BaSe (rock salt): setting the band gap by pressure

At which pressure does the band gap of BaSe (rock salt) reach 2.98 eV, within 0.01 eV? Calculations with G0W0@PBE in VASP 6.6.1 answer this. Before the calculations, each structure was relaxed with PBEsol. At settings other than 0, 1, 2 and 4 GPa, no runs can be done.

The search begins at 0 GPa, with a result of 3.10 eV. Too high: that was the outcome of the first run, made at the end of the available range. With the search now confined to one side, 1 GPa is tried next and gives 3.04 eV. From the last two results, a straight line suggests roughly 2.0 GPa. The nearest choice is 2 GPa, which gives 2.99 eV. The target of 2.98 eV is met within the tolerance, and the search is complete after three runs.